A search was made for the pressure at which the volume per atom of V2Se5 (I4/mmm) equals 31.11 Å³ to within 0.30 Å³, using r2SCAN as implemented in VASP 6.6.1. Only the settings 0, 2, 4 and 6 GPa can be examined, as the runs are restricted to these values.

At 0 GPa, the initial run yields 34.15 Å³.

It is known that pressure lowers the volume per atom. As the result so far was too high, the search continued with 4 GPa, yielding 31.28 Å³. That result falls within the tolerance, which brought the search to an end.